# Searching crystals of space group P-4m2 that contain nitrogen for a chosen elastic constant C11

We have 10 crystals of space group P-4m2 that contain nitrogen. We want one with an elastic constant C11 of 104 GPa, give or take 8 GPa. Each candidate is calculated separately with PET-OMat-S in UPET 0.3.1. For each candidate, the mean nearest-neighbour distance has been calculated before. These values are collected below.

| candidate | mean nearest-neighbour distance (Å) |
|---|---|
| V3Ga2Fe3N2 | 2.0782 |
| KCuMoN2 | 2.2078 |
| MgSnN2 | 2.1027 |
| KCrCuN2 | 2.1528 |
| KVCuN2 | 2.1613 |
| In4SbP2N | 2.4934 |
| CdSnN2 | 2.1477 |
| RbInCuN2 | 2.3538 |
| ScAlGa2N4 | 1.9730 |
| CsLiSnN2 | 2.3312 |

Earlier work on crystals of space group P-4m2 that contain nitrogen gives us a hint. If the mean nearest-neighbour distance is larger, the elastic constant C11 is mostly lower. We follow this hint when choosing.

Let us begin with MgSnN2. Its elastic constant C11 is 243 GPa. The value lies above the target. The next candidate should have a larger mean nearest-neighbour distance. RbInCuN2 has 2.3538 Å, and it gives 45 GPa. A linear estimate from the last two results places the target near a mean nearest-neighbour distance of 2.2790 Å. The closest remaining candidate is CsLiSnN2, at 2.3312 Å, giving 107 GPa. Here we have found the crystal we were looking for. No more candidates need checking.